At what thickness of a hydrogen-capped film with (111) faces does C (diamond) reach a minimum direct gap of 2.91 eV, to within 0.01 eV? I run PBEsol calculations in ABINIT to answer that. I can run the calculations at 6.2, 8.2, 10.3 and 12.3 Å and at no other settings.

The first result, at 8.2 Å, is 2.85 eV. Too low so far, and one point does not show which way to move. A second run at 10.3 Å gives 2.80 eV. Wrong direction, so 6.2 Å, on the other side, is next. It gives 2.91 eV. That is within the tolerance, and the search stops here.